### Control of the volume per atom of Si4GeC3 (P-43m) through the biaxial strain in the (001) plane

Using PET-MAD-S 1.6 in UPET 0.3.1, we searched for the biaxial strain in the (001) plane at which Si4GeC3 (P-43m) has a volume per atom of 12.19 Å³, within 0.03 Å³. Only -3, -2, -1 and 0 % are available as settings for the runs.

The first run, at 0 %, gives 12.54 Å³.

The current result is too high. Because stretching a crystal usually gives it more volume, the search moved to -2 %, which gave 12.21 Å³.

This meets the target within the tolerance. The search required two runs.